Looking through crystals of space group R3m for the right mean nearest-neighbour distance

Which of the 10 crystals of space group R3m has a mean nearest-neighbour distance of 2.127 Å, give or take 0.030 Å? I checked one candidate at a time with PET-MAD-S 1.6 calculations in UPET. Below is the mean atomic mass of each candidate, which was known beforehand.

```
candidate  mean atomic mass (u)
MgCdTeS                    74.1
Si6GePb3                   86.3
TiRuCN                     43.7
Zr2Si3C5                   32.7
ZrHf2AsC                  107.0
Zr3HfCN3                   63.3
CdSnP2                     73.3
SrAg4SbP                   96.0
Cd2AsI                    106.7
SnPbSeS                   109.2
```

To choose, I relied on what earlier results show for crystals of space group R3m: where the mean atomic mass is higher, the mean nearest-neighbour distance is mostly larger too.

First up was Si6GePb3, with a result of 2.482 Å.

Since the result was too high, I moved to a crystal with a lower mean atomic mass, Zr3HfCN3 (63.3 u), and got 2.277 Å.

The last two results, joined by a straight line, point to a mean atomic mass of about 46.5 u. Among those left, TiRuCN is closest with 43.7 u. Its result was 2.011 Å.

Unfortunately, the search ended without finding it. What the results and the search rule point to is a mean atomic mass between 43.7 u and 63.3 u, and there is no untested candidate left in that range. The closest value was that of TiRuCN, at 2.011 Å.